Finding the biaxial strain in the (010) plane at which Hf3NbN4 (C2/m) reaches a chosen in-plane stress

Using SIESTA and PBE, we look for the biaxial strain in the (010) plane at which the calculated in-plane stress of Hf3NbN4 (C2/m) equals -6.643 GPa, allowing a deviation of 1.000 GPa. The set of possible settings is fixed: runs can be made at -2.4, -1.2, +1.2 and +2.4 %, but not at any other value.

Our first run is at -2.4 %, and it comes out at -13.437 GPa.

Our current result is too low, and we know that more stretching needs more tensile stress. This tells us which side of the range to search, and the next run, with +1.2 %, gives 5.888 GPa.

The linear estimate based on the last two runs is about -1.1 %. Since -1.2 % is the nearest setting we have, we run there and find -6.493 GPa.

This lies within the tolerance of the target, so the search ends here.